# Matching a target electron affinity among films with (010) faces

The aim is to find, among 9 films with (010) faces, one with an electron affinity of 2.5 eV, give or take 0.1 eV. Candidates are calculated one by one with revPBE in SIESTA. Before these calculations, the crystal structures were relaxed with PBEsol.

For every candidate, earlier calculations provide the band gap, listed below.

| candidate | crystal structure | film | band gap (eV) |
|---|---|---|---|
| Y3AlO6(010) | Cm | 5.2 Å | 3.0 |
| Al2GaIn3As3P3(010) | Cm | 12.3 Å | 1.2 |
| CsPbI3(010) | Pnma | 4.8 Å | 3.3 |
| Si3Ge(010) | Cc | 6.7 Å, H-capped | 0.6 |
| Na2LiN3O6(010) | Imm2 | 10.3 Å | 2.4 |
| Ag2Te(010) | P2_1/c | 4.4 Å | 0.5 |
| ScAlN2(010) | C2/m | 7.6 Å | 0.7 |
| Ge2Sb2Te5(010) | Cm | 6.0 Å | 0.5 |
| AlGaInAs3(010) | Cm | 4.1 Å | 1.8 |

Earlier results for films with (010) faces show that those with a larger band gap mostly have a smaller electron affinity, which helps guide the choice.

The first candidate is AlGaInAs3(010), with an electron affinity of 3.3 eV. Above target. Next is Y3AlO6(010), chosen for its larger band gap (3.0 eV), and it gives 1.3 eV. A linear estimate from the last two results points to a band gap of about 2.3 eV. The closest remaining candidate is Na2LiN3O6(010) (2.4 eV), which gives 2.6 eV. This is the crystal we were looking for, found after three runs.